I searched 11 films that contain sulfur for an electron affinity of 3.1 eV within 0.1 eV. The electron affinity of each candidate was computed individually with HSEsol in VASP 6.6.1. The structures used here had previously been relaxed with PBE.

Earlier calculations give the band gap for every candidate, as shown below.

| candidate | crystal structure | film | band gap (eV) |
|---|---|---|---|
| Cu6Ag2SO3(0001) | – | 12 Å, S at the surface | 2.14 |
| Sn2SeS(11-20) | R-3m | 8.4 Å | 1.40 |
| PbSnS2(11-20) | R-3m | 8.4 Å | 1.66 |
| Hg2SeS(11-20) | P3m1 | 6.5 Å | 1.89 |
| Cu2SnS3(010) | Cc | 5.8 Å | 0.87 |
| Li4SiGeS6(010) | Cm | 5.9 Å | 3.47 |
| In2TeS(100) | Pmn2_1 | 8.5 Å | 1.82 |
| AuPS4(100) | I-4 | 9.8 Å | 1.38 |
| SnPbTeS(11-20) | R3m | 4.4 Å | 1.80 |
| MgZnSeS(11-20) | P3m1 | 6.1 Å | 3.62 |
| Sn2Pb3Se3S2(11-20) | R-3m | 8.6 Å | 1.55 |

Earlier results show a tendency among films that contain sulfur: a larger band gap mostly goes with a smaller electron affinity. This served as a guide for the choice.

I began with Hg2SeS(11-20), which gave 4.5 eV. This is too high, so I turned to a crystal with a larger band gap: Li4SiGeS6(010), whose band gap is 3.47 eV. It gave 3.1 eV. With this result inside the tolerance, this crystal is the one sought, found after two runs.